## Which biaxial strain in the (0001) plane gives PdTe2 (CdI2 type) the wanted c-axis Drude plasma energy

Runs with PBEsol in the unnamed code determine at which biaxial strain in the (0001) plane the c-axis Drude plasma energy of PdTe2 (CdI2 type) equals 5.29 eV, within 0.01 eV. The search is limited to the settings -0.8, 0, +0.8 and +1.6 %.

The first run, at 0 %, gives 5.38 eV. To find the direction after a result above the target, we run at +1.6 % and obtain 5.21 eV.

A straight line through the two latest results meets the target near +0.85 %, so the next run uses +0.8 % and returns 5.29 eV. With the result inside the tolerance around the target of 5.29 eV, the search finishes after three runs.